For GaInP2 (I-42d), the biaxial strain in the (001) plane giving a mean nearest-neighbour distance of 2.4301 Å (within 0.0020 Å) is determined by PET-OMAD-S calculations in UPET. Runs can be made at -3, -1.5, 0, +1.5 and +3 % and at no other settings.

Starting at 0 %, the result is 2.4075 Å. As the value is too low and stretching a crystal usually moves its atoms apart, the next run uses +1.5 %. The result is 2.4180 Å. A linear estimate from the last two runs gives about +3.2 %. The closest setting available is +3 %, which yields 2.4288 Å. With the target of 2.4301 Å met within tolerance, no further run is needed. The search took three runs.

The runs, listed in the order in which they were made:

```
strain (%)  mean nearest-neighbour distance (Å)
0                                        2.4075
1.5                                      2.4180
3                                        2.4288
```